Using GPAW 26.7.0 with r2SCAN, we search for the biaxial strain in the (001) plane at which the mean nearest-neighbour distance of TiCoSb (half-Heusler) equals 2.552 Å, allowing 0.001 Å. Runs can be performed at -0.75, 0, +0.75 and +1.5 %, but not at any intermediate setting.

At 0 %, the first result is 2.534 Å.

The result so far is too low. Since stretching a crystal usually moves its atoms apart, we move to +1.5 %, which gives 2.553 Å.

This lies within the tolerance, which completes the search.